Calculations with rigid-ion Morse in LAMMPS are used to determine the biaxial strain in the (001) plane at which the volume per atom of Al2O3 (Pna2_1) equals 8.456 Å³, within a tolerance of 0.020 Å³. Calculations can be carried out only at the following settings: -2, -1, 0, +1 and +2 %.

Starting at 0 %, the value comes out as 8.673 Å³. It is known that stretching a crystal usually gives it more volume. With the present value too high, the search therefore continues with -2 %, and the result is 8.461 Å³. This agrees with the target of 8.456 Å³ within the tolerance, which concludes the search after two runs.